A search over the biaxial strain in the (001) plane for a desired volume per atom in TiSi (Cmmm)

For TiSi (Cmmm), the biaxial strain in the (001) plane is to be found at which the volume per atom equals 14.95 Å³ within 0.02 Å³. To this end, a series of calculations is performed in CP2K with PBE. Runs were possible at 0, +0.75, +1.5 and +2.25 % only, and the discussion below is confined to these settings.

Beginning at 0 %, the first run returns 14.56 Å³. At +1.5 %, the calculation gives 14.82 Å³. This setting was selected because the preceding value was too low and because stretching a crystal usually gives it more volume. Linear estimation from the two latest runs suggests a setting of about +2.25 %. The nearest available choice, +2.25 %, is calculated next and yields 14.94 Å³. This is sufficiently close to the target value of 14.95 Å³, and the search ends here.